The goal is a mean nearest-neighbour distance of 2.48 Å for AlP (zinc blende), give or take 0.01 Å. The question is what share of P replaced by As gets there. We use LAK calculations in VASP 6.6.1 to find out. Runs were possible at a fixed set of settings only. These were 0, 25, 50, 75 and 100 %.

A first calculation at 25 % gives 2.40 Å.

This falls short of the target. A single run cannot show the trend, so we test 0 %. It gives 2.38 Å.

Wrong direction. We switch to 50 % and get 2.42 Å.

Right direction, too small a step. At 75 %, further on, the result is 2.43 Å.

The change helped but fell short. A run further along, at 100 %, gives 2.48 Å.

The value is within the tolerance. No further runs are needed.